Setting the mean nearest-neighbour distance of K5CuSe3 (P-62m) by means of biaxial strain in the (0001) plane

The target is a mean nearest-neighbour distance of 2.870 Å for K5CuSe3 (P-62m), with a tolerance of 0.002 Å. The setting varied is the biaxial strain in the (0001) plane. Each run uses PBEsol in VASP. Calculations are available only at -1.5, -0.75, 0, +0.75 and +1.5 %.

The search starts at 0 %. The result is 2.861 Å.

A result that is too low calls for a change of setting. The change is chosen because stretching a crystal usually moves its atoms apart. +0.75 % is taken next. It yields 2.870 Å. This is within the tolerance. The search ends here.